At what thickness of a film with (11-20) faces does the density of states near the Fermi level of ZrTiN2 (P-6m2) come to 0.579 states/eV per atom, within 0.007 states/eV per atom? The runs below, done with PBEsol in Quantum ESPRESSO 7.5, answer this. I should say that runs are possible at 4.6, 6.1, 7.6 and 9.1 Å and at nothing in between.

The first run, at 4.6 Å, gave 0.676 states/eV per atom. Next comes 6.1 Å, with a result of 0.583 states/eV per atom. The reason for this choice is that the first run, at an end of the available settings, gave a value that was too high, which leaves only one side open. That meets the target within the tolerance, so there was no need to go further. In all, the search used two runs.